The biaxial strain in the (001) plane at which the mean nearest-neighbour distance of AlGaIn2O6 (Cm) reaches 1.912 Å, within 0.001 Å, is sought. It is determined by calculations with PBEsol in VASP. Calculations are available only at the settings -3, -2, -1 and 0 %.

At 0 %, a value of 1.916 Å is obtained. The current value being too high, the next setting is taken on the side indicated by the fact that stretching a crystal usually moves its atoms apart. At -1 %, 1.912 Å is found. The result agrees with the target, 1.912 Å, to within the tolerance. The search is therefore stopped.